We searched 13 crystals of space group P3m1 that contain sulfur for a crystal whose minimum direct gap equals 3.7 eV to within 0.1 eV, calculating one candidate at a time with PBE0@PBE in GPAW. Before the properties were calculated, each structure had been relaxed at the PBEsol level.

For all candidates, the mean atomic mass had been determined previously. The values are listed below.

| candidate | mean atomic mass (u) |
|---|---|
| Mg3Cd3TeS5 | 58.2 |
| Be3HgSeS3 | 50.3 |
| Zn5CdS6 | 52.6 |
| MgCd2S3 | 57.6 |
| MgZn3Se2S2 | 55.3 |
| Zn5PbS6 | 60.5 |
| Zn5HgS6 | 60.0 |
| Mg2Zn4Te3S3 | 65.8 |
| Mg6SeS5 | 32.1 |
| Cd8Te5S3 | 102.1 |
| BaHfS3 | 82.4 |
| Zn2Cd2SeS3 | 66.3 |
| MgCdSeS | 61.9 |

For crystals of space group P3m1 that contain sulfur, previous results indicated that a higher mean atomic mass was mostly accompanied by a smaller minimum direct gap. This trend was used to choose the next candidate.

1. The first candidate was Mg2Zn4Te3S3, for which the minimum direct gap came out as 2.2 eV.
2. As the last result was too low, the search moved to a lower mean atomic mass and took Mg6SeS5 (32.1 u), giving 4.5 eV.
3. The straight line through the previous two results reached the target at a mean atomic mass of about 43.8 u. Among those left, Be3HgSeS3 was nearest, at 50.3 u, and its result was 2.9 eV.

The search ended without a match. From the results obtained and the rule that guided the search, the mean atomic mass of the wanted crystal was expected to lie between 32.1 u and 50.3 u, but none of the untried candidates fell in that range. The closest result was that of Mg6SeS5, at 4.5 eV.